### Finding a target band gap among crystals that contain caesium

We calculate the band gap of 8 crystals that contain caesium one by one with HSE06 in VASP until one lands within 0.1 eV of 5.6 eV.

The following table gives the volume per atom of the candidates, taken from earlier calculations.

| candidate | structure | volume per atom (Å³) |
|---|---|---|
| CsBr | zinc blende | 68.5 |
| CsI | rock salt | 59.0 |
| CsI | zinc blende | 83.5 |
| CsH | rock salt | 32.4 |
| CsH | zinc blende | 42.7 |
| CsCl | zinc blende | 59.6 |
| Cs2SnI6 | Fm-3m | 46.1 |
| CsI | P6_3/mmc | 73.6 |

For crystals that contain caesium, earlier results link a larger volume per atom to a larger band gap in most cases, and the search follows this trend.

First, CsH (rock salt) yields 3.2 eV.

That is too low, so the next candidate has a larger volume per atom: CsCl, at 59.6 Å³. It gives 5.5 eV.

That result matches the target within the tolerance, and this crystal is the one the search looks for.